Which of 9 crystals that contain sulfur has a band gap of 1.21 eV, to within 0.01 eV? We calculate the band gap for one candidate at a time, using OFR2 in VASP 6.6.1. A separate method, HSE06+D3, was used to relax the crystal structures before these calculations were run.

For every candidate we already know the mean atomic mass, as shown in the following table.

```
candidate,mean atomic mass (u)
In2Sb2SeS (Pm),97.4
SbS2 (C2/m),62.0
InS (R-3m),73.4
H4CSN2 (Pnma),9.5
BiS2 (C2/m),91.0
BiSbS4 (Cm),76.5
In4Sb4Se3S (Cm),101.3
InSbS (Pm),89.5
In4Sb4SeS3 (Cm),93.5
```

Among crystals that contain sulfur, a higher mean atomic mass has mostly gone with a smaller band gap in earlier results, and this helps us decide what to try next.

We begin with InSbS, which gives a band gap of 0.93 eV. The result is below the target, so the next candidate should have a lower mean atomic mass. We choose BiSbS4, with 76.5 u, and get 1.14 eV. A linear estimate from the last two results suggests a mean atomic mass of about 72.2 u. Among those left, InS is nearest at 73.4 u. Its result is 0.99 eV. Against the rule of thumb, InS takes us further from the target. This shows that mean atomic mass is not the only thing that matters, but we continue. We are below the target, so we go to SbS2, whose mean atomic mass is lower at 62.0 u. This gives 1.21 eV. That falls within the tolerance, so the search among the crystals is complete.